# TiMoN2 (P6_3/mmc): in-plane stress as controlled by biaxial strain in the (0001) plane

Using MACE-MPA-0 in MACE, the biaxial strain in the (0001) plane was adjusted from run to run to bring the in-plane stress of TiMoN2 (P6_3/mmc) to -7.5 GPa, within 1.0 GPa. The available settings are limited to -2, -1, +1 and +2 %.

The search begins at +2 %, which yields 13.0 GPa. The current value is too high, and more stretching needs more tensile stress. The search therefore continued with +1 %, which produced 7.0 GPa. Drawing a straight line through the last two results puts the target near -1.4 %. At -1 %, the nearest setting available, the value is -7.8 GPa. This meets the target within the tolerance, and the search finished after three runs.